Searching among crystals of space group P-4m2 for a chosen mean nearest-neighbour distance

The search covers 13 crystals of space group P-4m2. The target is a mean nearest-neighbour distance of 2.15 Å with a tolerance of 0.04 Å, and each candidate is calculated singly with PET-OMAD-S in UPET. For each candidate the mean atomic mass is known in advance, as listed below.

```
candidate  mean atomic mass (u)
ScBN2                     20.95
Zr2Al3Tl3                109.57
KGaCuAs2                  64.44
InBAs2                    68.87
Zr2HfTaO8                 55.82
AlGa2AsP4                 45.66
NaLiHgTe2                 97.14
KCuMoN2                   45.32
InBP2                     46.89
ZnCuS2                    48.26
Ge6SnPb5                 132.54
In4Sb3As                 112.44
InBN2                     38.41
```

Among crystals of space group P-4m2, the mean atomic mass and the mean nearest-neighbour distance mostly rise together, according to earlier results. The search uses this relation.

For the first candidate, InBN2, the mean nearest-neighbour distance is 1.78 Å. The value falls short of the target, so the search moves to a higher mean atomic mass. The next candidate, InBAs2, has 68.87 u. It yields 2.27 Å. A linear estimate from the last two results places the target near a mean atomic mass of 61.41 u. The closest remaining candidate is KGaCuAs2, at 64.44 u. Its result is 2.64 Å. The rule of thumb fails for KGaCuAs2, whose result lies further from the target. Other factors besides the mean atomic mass must play a role. The search proceeds. Since the result is too high, a candidate with a lower mean atomic mass is chosen. KCuMoN2 has a mean atomic mass of 45.32 u and gives 2.18 Å. This crystal is therefore the one sought, and the search ends.